This search covers 9 crystals that contain vanadium. The goal is a minimum direct gap of 1.72 eV, within 0.05 eV. Each candidate is calculated in turn with PBEsol in VASP 6.6.1. Previously calculated values of the mean nearest-neighbour distance are shown below. Each row is one candidate.

| candidate | mean nearest-neighbour distance (Å) |
|---|---|
| VCu3SeS3 (R3m) | 2.240 |
| VZn2BO6 (R3) | 1.645 |
| HfV2O7 (Pa-3) | 1.733 |
| TaVO5 (Pm) | 1.819 |
| TaVBi2O8 (P2/c) | 1.879 |
| K2Li8NbVO10 (P1) | 1.955 |
| VAuO3 (R-3) | 1.875 |
| Li2TaVO6 (R-3) | 1.902 |
| Sr2ScVO6 (I4/m) | 2.040 |

Candidates are chosen with one trend in mind. In earlier results for crystals that contain vanadium, those with a larger mean nearest-neighbour distance mostly show a smaller minimum direct gap.

The first crystal tried is TaVBi2O8, with a minimum direct gap of 2.57 eV. This is too high. So a crystal with a larger mean nearest-neighbour distance is next: Sr2ScVO6, with 2.040 Å. It gives 1.43 eV. A linear estimate from the last two results points to a mean nearest-neighbour distance near 1.999 Å. The closest remaining candidate is K2Li8NbVO10 (1.955 Å). Its result is 2.22 eV. Result: none found. The mean nearest-neighbour distance sought lies between 1.955 Å and 2.040 Å, judging by the search rule and the data gathered. Every candidate inside that window has already been tried. The best result belongs to Sr2ScVO6, at 1.43 eV.